Among 10 crystals that contain potassium, one with a Young's modulus of 109.7 GPa, within 3.0 GPa, is sought. Each candidate gets its own r2SCAN calculation in VASP 6.6.1.

The candidates, with volume per atom as known from earlier calculations:

| candidate | structure | volume per atom (Å³) |
|---|---|---|
| KNiF3 | cubic perovskite | 12.88 |
| KTlCl2 | P-3m1 | 32.13 |
| K8Se3S | Pm-3m | 36.79 |
| KF | rock salt | 18.78 |
| KLaSn2O6 | P4/mmm | 13.43 |
| KPb2PCl2 | P-6m2 | 28.95 |
| KH | rock salt | 22.67 |
| K3SeF | Pm-3m | 26.46 |
| CsKY2Cd2N4 | I-42m | 23.77 |
| KSnAs | P6_3mc | 31.67 |

For crystals that contain potassium, earlier calculations found a lower Young's modulus mostly where the volume per atom is larger. The next candidate is picked on that basis.

1. The search begins with K3SeF, whose Young's modulus is 40.7 GPa.
2. That is below the target, so the next candidate should have a smaller volume per atom: KF, whose volume per atom is 18.78 Å³. It gives 47.2 GPa.
3. To raise the result, the next crystal has a smaller volume per atom: KNiF3, at 12.88 Å³. Its calculation gives 109.5 GPa.

Close enough to 109.7 GPa, so this crystal is the one looked for.